# Finding the share of P replaced by Sb at which AlInAsP (P3m1) reaches a target volume per atom

I ask at which share of P replaced by Sb the volume per atom of AlInAsP (P3m1) reaches 27.05 Å³, within 0.30 Å³, and answer this with SevenNet-0 calculations in SevenNet 0.13.0. I could only run calculations at 0, 33.3, 66.7 and 100 %, so the answer is restricted to these settings.

I begin at 33.3 %, where I find 26.30 Å³. The value so far falls short of the target. To find the right direction, I make a second run at 0 % and find 24.81 Å³. The last step went in the wrong direction, so I turn to 100 %, on the other side. This gives 29.91 Å³. Since the results at 33.3 % and 100 % bracket the target, I choose 66.7 %, between them, and obtain 28.03 Å³. Neither 33.3 % nor 66.7 % reaches 27.05 Å³ within the tolerance, although these neighbouring settings enclose it. I therefore report 33.3 %, whose result of 26.30 Å³ is the closest. From a linear interpolation between the two results, the target would be met at about 48 %.